Selecting from films with (110) faces by ionisation energy

This entry records a search among 14 films with (110) faces for one with an ionisation energy of 6.41 eV, within 0.20 eV. Candidates are calculated one after another with PBE, using the unnamed plane-wave code. For reference, the table below lists the band gap of every candidate from previous calculations.

\begin{tabular}{lrrr}
\hline
candidate & crystal structure & film & band gap (eV) \\
\hline
LuVO4(110) & I4\_1/amd & 10.0 Å & 2.674 \\
Cs5Br2Cl3(110) & – & 14 Å, Br at the surface & 3.968 \\
CsCl(110) & – & 14 Å, Cl at the surface & 4.333 \\
SnPb3Te3Se(110) & P4/mmm & 12.9 Å & 0.606 \\
RbAu(110) & CsCl type & 14.8 Å & 0.732 \\
GeO2(110) & rutile & 9.5 Å & 1.203 \\
SrF2(110) & fluorite & 10.4 Å & 5.439 \\
InAs(110) & zinc blende & 19.7 Å & 0.270 \\
AlN(110) & zinc blende & 15.6 Å & 2.715 \\
LaB5C(110) & P4mm & 5.9 Å & 0.275 \\
Cs2YAgF6(110) & Fm-3m & 10.0 Å & 2.640 \\
Na5La3Dy2O10(110) & – & 8 Å, Dy at the surface & 0.415 \\
C(110) & diamond & 8.8 Å, H-capped & 2.124 \\
Rb2K3Cl5(110) & – & 11 Å, Rb at the surface & 4.252 \\
\hline
\end{tabular}

The choice is guided by earlier results for films with (110) faces: in these, the ionisation energy is mostly higher where the band gap is larger. InAs(110) is tried first and gives 4.82 eV. The result falls short of the target, so a crystal with a larger band gap is needed. C(110), with 2.124 eV, gives 3.14 eV. Against expectation, the value for C(110) is further from the target, so the band gap is only part of the picture. As the result is too low, the search moves to a larger band gap, choosing SrF2(110) (5.439 eV). This gives 6.44 eV. At 6.44 eV, SrF2(110) falls within the tolerance, and the search ends after three runs.